**Which of the films with (11-20) faces has the ionisation energy we want**

We search 12 films with (11-20) faces for an ionisation energy of 6.8 eV, within 0.1 eV, calculating one candidate at a time with HSE06@PBE in GPAW. Before these calculations, we relax the crystal structures with a different method, LDA. Earlier calculations already give the band gap of each candidate, so we list them here.

```
candidate        crystal structure              film  band gap (eV)
GaBP2(11-20)                   R3m             7.0 Å           1.45
SnPbTe2(11-20)                R-3m             8.9 Å           0.92
MgHgSe2(11-20)                P3m1             8.5 Å           2.33
SiGe3(11-20)                   R3m  11.8 Å, H-capped           1.50
NaSnP(11-20)                P6_3mc             5.8 Å           1.45
Sr2CaF6(11-20)               P-3m1             5.9 Å           7.28
LiGaO2(11-20)                 R-3m             8.7 Å           4.41
Mg2SeS(11-20)                  R3m            18.2 Å           3.90
AlGa2P3(11-20)                P3m1             5.7 Å           1.07
BaCa2Sb2(11-20)              P-3m1             5.1 Å           1.82
MgSiO3(11-20)                  R-3             4.7 Å           5.67
LiNbO3(11-20)                  R3c            10.1 Å           5.08
```

Here the band gap helps us. For films with (11-20) faces, earlier results show that a larger band gap mostly means a higher ionisation energy, so we pick candidates accordingly.

1. The first candidate is NaSnP(11-20), which gives 4.6 eV.
2. Too low. We move to a larger band gap and take LiGaO2(11-20), whose band gap is 4.41 eV. It gives 7.2 eV.
3. A straight line through the last two results aims at a band gap near 3.95 eV. So we run Mg2SeS(11-20), whose band gap of 3.90 eV is the closest left, and get 6.8 eV.

That is the one we want, so we stop the search after three runs.